The search concerns 13 films with (010) faces. The aim is to find one with a maximum atomic spin moment of 3.051 μB ± 0.200 μB, calculating the candidates one at a time with PBEsol in the unnamed plane-wave code. Values of the mean nearest-neighbour distance from earlier calculations are given below for all candidates.

| candidate | crystal structure | film | mean nearest-neighbour distance (Å) |
|---|---|---|---|
| GdYGe2(010) | Amm2 | 4.3 Å | 2.726 |
| ScMnNi2P2(010) | Pmc2_1 | 6.9 Å | 2.315 |
| Ti2Ru2SeO7(010) | – | 13 Å, Se at the surface | 1.940 |
| TiVO4(010) | Pc | 13.7 Å | 1.836 |
| Fe3NiSi2(010) | Amm2 | 5.8 Å | 2.331 |
| Sr3Fe2O5(010) | Immm | 3.8 Å | 2.059 |
| Na2MnCl4(010) | Pbam | 17.6 Å | 2.553 |
| Ti2CrN3(010) | Immm | 8.3 Å | 2.022 |
| MnFe2Co2(010) | Imm2 | 3.5 Å | 2.413 |
| Y2Mn2AlSb(010) | Amm2 | 5.9 Å | 2.688 |
| ZrVSe4(010) | Pc | 12.6 Å | 2.510 |
| RbCuBr3(010) | Pbcn | 12.2 Å | 2.642 |
| CrIn2TeO8(010) | Cmmm | 6.9 Å | 1.957 |

In earlier results for films with (010) faces, the mean nearest-neighbour distance and the maximum atomic spin moment mostly rise together: a larger mean nearest-neighbour distance comes with a larger maximum atomic spin moment. The search uses this.

1. Starting with TiVO4(010), the result is 0.984 μB.
2. This is too low, so a crystal with a larger mean nearest-neighbour distance is next: ScMnNi2P2(010), with 2.315 Å. It gives 2.743 μB.
3. By a linear estimate from the last two results, the target corresponds to a mean nearest-neighbour distance near 2.399 Å. MnFe2Co2(010), with 2.413 Å, is the closest remaining candidate and gives 3.075 μB.

This is the crystal sought. The search ends after three runs.